# Finding the biaxial strain in the (0001) plane that gives MoSiSn (P3_212) the density we want

We run the unnamed code with r2SCAN+D3(BJ) on MoSiSn (P3_212) and change the biaxial strain in the (0001) plane until the density lands on 8.475 g/cm³, within 0.020 g/cm³. Here the calculations cover -3, -2, -1 and 0 % and no other settings.

We start at -2 % and get 8.541 g/cm³. Right now we are too high. Here the physics helps: stretching a crystal usually lowers its density. That points us to 0 %, which gives 8.308 g/cm³.

The linear estimate from the last two runs puts the target at about -1.4 %. So we go to -1 %, the nearest setting we have, which gives 8.424 g/cm³. We end up stuck between -2 % and -1 %. They are neighbours, and 8.475 g/cm³ lies between their results, yet neither is within the tolerance. -1 % comes closest with 8.424 g/cm³. A straight line between the two puts the target at roughly -1.4 %.